## Tuning the Fermi velocity of CuAuSn2 (P-3m1) through the strain along [0001] under uniaxial stress

The aim of this part of the work was to locate the strain along [0001] under uniaxial stress for which the Fermi velocity of CuAuSn2 (P-3m1) equals 11.35 ×10⁵ m/s within a tolerance of 0.01 ×10⁵ m/s. The calculations were carried out with PBEsol in GPAW 26.7.0. Since runs are possible only at 0, +1.2, +2.4 and +3.6 %, the answer is restricted to these values.

At 0 %, the initial run gives 11.49 ×10⁵ m/s. With the first run at the edge of the range giving too high a value, the search could continue in one direction only, and the run at +2.4 % then gave 11.35 ×10⁵ m/s. This value lies within the tolerance, so the search was complete after two runs.